The aim here is to find the share of Te replaced by S that gives FeTe2 (Pa-3) a density of 8.1 g/cm³ within 0.1 g/cm³. All calculations were done with PET-OMat-S in UPET 0.3.1. Only 0, 12.5, 62.5, 87.5 and 100 % can be used as settings.

Starting at 0 %, I obtain 8.3 g/cm³. First run: an extreme setting, and the value is too high. There is nothing further out in that direction, so the search moves the other way. 62.5 % gives 6.7 g/cm³. A straight line through the last two runs reaches the target at about 8 %. The nearest available setting is 12.5 %, which gives 8.0 g/cm³. The value is within the tolerance, so the search was complete after three runs.